## Search over pressure for a chosen minimum direct gap of GaN (wurtzite)

This search sought the pressure giving GaN (wurtzite) a minimum direct gap of 3.12 eV, within 0.01 eV. All runs used G0W0@PBE with VASP. Before these calculations, the structures were relaxed with PBEsol. Runs were possible only at 0, 2.5, 5 and 7.5 GPa.

The first run, at 5 GPa, gave 3.28 eV.

Since the result was too high and the direction was not yet known, a run at 2.5 GPa was added. It returned 3.24 eV.

The result moved toward the target but fell short. A run further on, at 0 GPa, gave 3.13 eV.

That met the target of 3.12 eV within the tolerance, which closed the search.